Finding the strain along [001] under uniaxial stress at which GaP (zinc blende) reached the phonon-limited hole mobility at 300 K we wanted

The question was at which strain along [001] under uniaxial stress the phonon-limited hole mobility at 300 K of GaP (zinc blende) would reach 325.8 cm²/(V s), within 6.0 cm²/(V s), and we answered it with r2SCAN calculations in VASP. The mobility also draws on other calculations: HSE06 bands from VASP, and GGA electron–phonon couplings from Quantum ESPRESSO. Only the settings 0, +1.5, +3 and +4.5 % are admissible for the calculations.

Our first try was at 0 %, which came out at 247.8 cm²/(V s). That first run, at the outermost setting, gave a value that was too low. Nothing lay past it, so we went the other way to +3 %, and the result was 364.9 cm²/(V s).

Going by a straight line through the two latest results, the target sat at roughly +2.0 %. The closest setting on offer was +1.5 %, which came out at 323.5 cm²/(V s). So we had hit the target within the tolerance and stopped.